Sought is a crystal among 11 crystals that contain aluminium whose band gap lies within 0.100 eV of 0.982 eV. Calculations use rev-vdW-DF2 in CP2K, one candidate after another. The crystal structures were relaxed beforehand with another method, PBE.

Each candidate's mean atomic mass is listed here:

| candidate | structure | mean atomic mass (u) |
|---|---|---|
| AlInAsP | P3m1 | 61.92 |
| Al4Ga3BN8 | Pm | 27.50 |
| ScAl2Ga4InN8 | I-4m2 | 37.79 |
| AlBN2 | R3m | 16.45 |
| SrAl3Ga | I-4m2 | 47.66 |
| TiAl4C4 | P-3m1 | 22.65 |
| Al2O3 | C2/m | 20.39 |
| ScAlInN3 | P-3m1 | 38.13 |
| AlInAs2 | Ima2 | 72.91 |
| Al2GaN3 | Cm | 27.62 |
| Sc2AlBN4 | Cm | 22.97 |

Earlier results for crystals that contain aluminium show that those with a higher mean atomic mass mostly have a smaller band gap. This guides the choice of the next candidate.

1. For AlInAsP, the first candidate, the calculation gives 0.550 eV.
2. Since the value is too low, the search moves to a lower mean atomic mass. The choice is SrAl3Ga (47.66 u), which gives 0.000 eV.
3. Against the rule of thumb, SrAl3Ga moved the value away from the target. The mean atomic mass alone does not decide, and the search goes on. Since the value is too low, the search moves to a lower mean atomic mass. The choice is ScAlInN3 (38.13 u), which gives 0.978 eV.

Since this result meets the target within the tolerance, this crystal is the answer.